Here we search 15 crystals of four elements for one whose minimum direct gap comes to 1.0 eV within 0.1 eV. Calculations with PBE in CP2K are run for one candidate at a time. Keep in mind that a different method, rVV10, was used to relax the crystal structures before these calculations were done.

For each candidate we already know the mean atomic mass, as the following table shows.

| candidate | mean atomic mass (u) |
|---|---|
| Pt4SeS3O4 (P3m1) | 85.0 |
| W3MoTeSe7 (Cm) | 110.7 |
| Ba2TaBiO6 (Pmm2) | 76.1 |
| HfPtPbO4 (I4mm) | 92.1 |
| Sr2TaBiO6 (Pmm2) | 66.1 |
| HfZnGe2O5 (P3m1) | 52.1 |
| WMoTe3S (P3m1) | 115.8 |
| WMoTe2Se2 (P3m1) | 115.5 |
| Ge4PbTe4S (R3m) | 104.0 |
| TaSn2BiO6 (Pmm2) | 72.3 |
| WMo3Te3Se5 (P3m1) | 104.1 |
| WMo3Te4Se4 (Imm2) | 108.2 |
| HfTi2Ge3O9 (P4mm) | 42.4 |
| BiSbAs2O8 (Pm) | 50.7 |
| LaTaPb2O6 (Pmm2) | 83.0 |

To choose among the candidates, we relied on a trend seen in earlier results for crystals of four elements: a higher mean atomic mass mostly goes with a smaller minimum direct gap.

We begin the search with W3MoTeSe7 and obtain a minimum direct gap of 1.2 eV. That is too high. The next candidate should have a higher mean atomic mass, so we choose WMoTe3S, with 115.8 u, and obtain 0.4 eV. A straight line through the last two results puts the target at a mean atomic mass of about 112.0 u. Of the candidates left, WMoTe2Se2 comes nearest, with 115.5 u, and it gives 1.0 eV. This is the crystal we were looking for, so the search ends here after three runs.